For Co2PdPtSi2 (P-4m2), the strain along [001] under uniaxial stress was sought at which the volume per atom equals 13.769 Å³, within 0.020 Å³. The answer was obtained from PBEsol calculations in CP2K. Runs can only be carried out at the following settings: 0, +1.5, +3 and +4.5 %.

At 0 %, the first run gave 13.473 Å³. It is known that stretching a crystal usually gives it more volume. With the current value too low, the search was therefore moved to +3 %, where 13.675 Å³ was found.

A straight line through the last two runs reaches the target at about +4.4 %. The nearest available setting, +4.5 %, was run next and gave 13.777 Å³. The tolerance is met by this value, so the search was concluded.

Below, each of the runs is listed in the order in which it was done.

```
strain (%),volume per atom (Å³)
0,13.473
3,13.675
4.5,13.777
```